### Finding the biaxial strain in the (0001) plane that gives InAlN2 (P3m1) a chosen minimum direct gap

For InAlN2 (P3m1), the question is which biaxial strain in the (0001) plane brings the minimum direct gap to 2.08 eV, within 0.01 eV. Runs with GLLB-SC in GPAW settle it. The geometry of each crystal comes from an earlier relaxation with PBEsol, which is a different method from the one used here. For this question the available settings are -0.8, 0, +0.8 and +1.6 %, and the answer must be drawn from among them.

We begin at 0 % and obtain 2.05 eV. That lies below the target, but from one point we cannot yet tell the direction. A second run at -0.8 % gives 2.00 eV.

A linear estimate from the last two runs places the target near +0.48 %. We take the nearest available setting, +0.8 %, and obtain 2.08 eV. With this result inside the tolerance, the search is complete. It took three runs.